Among 12 crystals of two elements, we look for one with a density of 3.526 g/cm³, within 0.100 g/cm³. The density is calculated with optB86b-vdW in VASP for one candidate after another.

The table below lists the mean atomic mass of each candidate, which is already known.

```
candidate           mean atomic mass (u)
HfTe2 (CdI2 type)                    145
GeSe (R3m)                            76
HgTe (zinc blende)                   164
CdO (rock salt)                       64
BeTe (zinc blende)                    68
SiSe2 (fluorite)                      62
GaSb (zinc blende)                    96
BaO2 (I4/mmm)                         56
TiO (WC type)                         32
SnS2 (CdI2 type)                      61
TaSe2 (CdI2 type)                    113
GeH (P-3m1)                           37
```

A useful guide comes from earlier results for crystals of two elements. Those with a higher mean atomic mass mostly have a higher density, so we pick candidates with this in mind.

First we calculate SnS2 and find 4.379 g/cm³.

Too high, then, and so the next candidate should have a lower mean atomic mass. We take GeH (37 u) and find 3.466 g/cm³.

The search is finished, since this crystal comes close enough to 3.526 g/cm³. It took two runs.